At which pressure does NbPb2BiO6 (P4/mmm) have a volume per atom of 15.151 Å³? Tolerance 0.040 Å³. Runs use MACE-MPA-0 in MACE. We can compute at 0, 2, 4 and 6 GPa and at no other settings.

First run at 0 GPa: 15.672 Å³. The result is too high. From physics, pressure lowers the volume per atom. So the search goes to 2 GPa. It gives 15.409 Å³.

By a straight line through the last two points, the target lies at about 4.0 GPa. The run at 4 GPa, the closest setting available, gives 15.171 Å³. The result is within the tolerance. The search is finished after three runs.